This part of the work searches over biaxial strain in the (001) plane for CsO2 (I4/mmm) until its in-plane stress matches 1.0 GPa to within 0.1 GPa, using r2SCAN calculations in the unnamed plane-wave code. The available settings are -2, -1, +1 and +2 %, and nothing in between can be run.

First up is the run at +1 %, which gives 0.5 GPa. Our current value is too low, and more stretching needs more tensile stress. That tells us which side to search, so the next setting was +2 %, giving 1.0 GPa. We are now within the tolerance of the target, so no further runs are needed. In total the search took two runs.